**Search over shear strain between [010] and [100] for a target minimum direct gap of BaTiO3 (Amm2)**

Target: a minimum direct gap of 4.360 eV for BaTiO3 (Amm2), within 0.006 eV. Parameter: shear strain between [010] and [100]. Method: HSE06 in VASP 6.6.1. Only the settings 0, +1.5, +3 and +4.5 % can be run.

At +3 %, the calculated value is 4.317 eV. This is below the target. Since one run does not show which direction to take, a second run is made at +1.5 %. It gives 4.364 eV. This is within the tolerance, and the search ends.